Using VASP 6.6.1 with PBE, we search for the pressure that brings the lattice parameter c of Zr3Hf2O10 (R-3m) to 44.042 Å within 0.030 Å. No setting other than 0, 2.5, 5, 7.5 and 10 GPa can be sampled.

A first calculation at 0 GPa returns 44.172 Å. The value obtained so far is too high. It is known that pressure usually shortens the lattice parameters, so the search moves to 2.5 GPa and obtains 44.023 Å. This value falls inside the tolerance, which concludes the search. Between the runs, the exact value of 44.042 Å corresponds to about 2.18 GPa.